Suppose we need a minimum direct gap of 0.29 eV, within 0.06 eV, and have 9 films with (10-11) faces to choose from. Using PBEsol in VASP, we calculate the minimum direct gap of one candidate after another.

We start from the mean nearest-neighbour distance values of the candidates, which come from earlier calculations:

| candidate | crystal structure | film | mean nearest-neighbour distance (Å) |
|---|---|---|---|
| Na3Sb(10-11) | P6_3/mmc | 8.3 Å | 3.13 |
| GaInO3(10-11) | R-3 | 8.6 Å | 1.92 |
| SrZn2Sb2(10-11) | P-3m1 | 13.8 Å | 2.77 |
| CaZn2P2(10-11) | P-3m1 | 6.1 Å | 2.42 |
| BaCd2Sb2(10-11) | P-3m1 | 7.3 Å | 2.92 |
| GeS2(10-11) | P3_221 | 8.0 Å | 2.20 |
| Ga2O3(10-11) | R-3c | 8.3 Å | 1.85 |
| CaZn2Sb2(10-11) | P-3m1 | 6.8 Å | 2.71 |
| GaSiO3(10-11) | P-31m | 10.1 Å | 1.77 |

Earlier results show a rule for films with (10-11) faces: if the mean nearest-neighbour distance is larger, the minimum direct gap is mostly smaller. The choice follows this rule.

Starting with CaZn2Sb2(10-11), we get a minimum direct gap of 0.77 eV.

Since the value is too high, the next candidate has a larger mean nearest-neighbour distance: BaCd2Sb2(10-11) with 2.92 Å, giving 0.83 eV.

The rule of thumb fails for BaCd2Sb2(10-11): its result moved away from the target. The mean nearest-neighbour distance is not the whole story, so we go on. To come down, we choose Na3Sb(10-11), whose mean nearest-neighbour distance is larger, at 3.13 Å. Its result is 0.32 eV.

This is the crystal we were looking for.